**Crystals that contain niobium: screening by density of states near the Fermi level**

This record asks which of 9 crystals that contain niobium has a density of states near the Fermi level of 0.383 states/eV per atom, to within 0.020 states/eV per atom. The density of states near the Fermi level is calculated for one candidate at a time with PBEsol in VASP. For each candidate, the volume per atom is already known from earlier calculations and is given here.

```
candidate,structure,volume per atom (Å³)
Ca2NbO4,I4/mmm,13.31
TiTaNb2Si4,Pmm2,15.31
ScNbGa4,F222,16.92
NbGa2,P6/mmm,15.66
NbCoCuAg,Pmmm,13.84
Hf2NbC2N,P3m1,11.57
Ta2Nb3N5,R-3m,10.51
SrNbO3,Imma,12.91
Ta2NbW2C5,C2/m,10.68
```

Among crystals that contain niobium, a larger volume per atom has mostly gone with a higher density of states near the Fermi level in earlier results. The search used this as a guide. Starting with TiTaNb2Si4, the calculated density of states near the Fermi level is 0.455 states/eV per atom. The value is above the target, so NbCoCuAg is chosen for its smaller volume per atom of 13.84 Å³. Its result is 0.862 states/eV per atom. The result for NbCoCuAg moved away from the target, against the rule of thumb, so volume per atom does not decide the matter on its own. The search continues. With the result too high, the next choice is Ta2NbW2C5, which has a smaller volume per atom (10.68 Å³). The calculation gives 0.394 states/eV per atom. The search ends with this crystal, whose result is within the tolerance.